# Tuning the formation energy of MoP2 (C2/m) by share of P replaced by As

Calculations with PET-MAD-S 1.6 in UPET were used to determine the share of P replaced by As for which MoP2 (C2/m) reaches a formation energy of −0.323 eV/atom, within 0.010 eV/atom. The available runs are restricted to 0, 25, 50, 75 and 100 %, and intermediate settings were not computed.

The search began at 50 %, where the value is −0.391 eV/atom. The value is below the target, but a single run gives no direction, so we tried 25 % next and obtained −0.445 eV/atom. From a straight line through the two latest points, the target should lie at about 81 %. The closest setting, 75 %, gives −0.354 eV/atom. By a linear estimate from the last two results the target lies near 92 %, so the next run was at 100 %, the closest available, giving −0.300 eV/atom. Since the target of −0.323 eV/atom lies between the results for 75 % and 100 %, which are neighbours among the available settings, and neither is within the tolerance, the search finds no suitable setting. The best is 100 % with −0.300 eV/atom. A straight line through both results meets the target near 89 %.